# Matching a required electron affinity within films with (001) faces

Among 11 films with (001) faces, which one has an electron affinity of 0.70 eV to within 0.10 eV? I find out by calculating candidates one by one with LDA, in VASP. The band gap of each candidate is known from earlier calculations and is listed below.

```
candidate      crystal structure                     film  band gap (eV)
MgF2(001)                 rutile                    7.5 Å            6.0
SrCa2S3(001)                   –   9 Å, Ca at the surface            2.3
BaSnPbO4(001)                  –  13 Å, Pb at the surface            2.4
HfO2(001)                 rutile                    8.0 Å            3.2
BaCO3(001)                  Pnma                   17.8 Å            3.7
Ta2O5(001)                  C2/m                   13.8 Å            2.1
MgSiO3(001)                 Pnma                    4.7 Å            3.4
ZrHfO4(001)               P2_1/c                    5.3 Å            3.5
SrPb2S3(001)                   –   9 Å, Pb at the surface            1.0
CdS(001)               rock salt                   10.8 Å            0.2
Mg4ZnO5(001)                Immm                   22.1 Å            2.0
```

Among films with (001) faces, a larger band gap has mostly gone with a smaller electron affinity in earlier results. I let this guide which candidate to try.

1. Beginning with Ta2O5(001), I get 4.67 eV.
2. That is too high, so I turn to a crystal with a larger band gap: BaCO3(001), whose band gap is 3.7 eV. It gives 0.73 eV.

So this is the crystal the search was meant to find.